Calculations with SCAN+rVV10 in VASP 6.6.1 were made, one candidate at a time, to find which of 8 crystals of three elements reached an effective electron mass of 0.467 mₑ, within 0.020 mₑ. These calculations were based on structures that had earlier been relaxed with HSE06.

The table below lists the minimum direct gap of the candidates, as obtained in earlier calculations.

```
candidate          minimum direct gap (eV)
Ca2PtO4 (Pbam)                        1.91
Ba2MgAs2 (Cmc2_1)                     1.24
MgCN2 (R-3m)                          4.97
YVO4 (I4_1/amd)                       3.38
Sr2MgSb2 (Cmc2_1)                     1.41
Bi2SeO6 (Ccce)                        2.62
Si3GeC2 (Cmc2_1)                      1.71
MgHgS2 (Cm)                           1.36
```

Earlier results for crystals of three elements showed that those with a larger minimum direct gap mostly had a larger effective electron mass, and this guided the choice of candidates.

The first candidate was MgCN2, whose effective electron mass came out as 0.918 mₑ. As the result lay above the target, Bi2SeO6 was taken next for its smaller minimum direct gap of 2.62 eV, and it gave 0.467 mₑ. This was the crystal that had been sought, and the search ended there.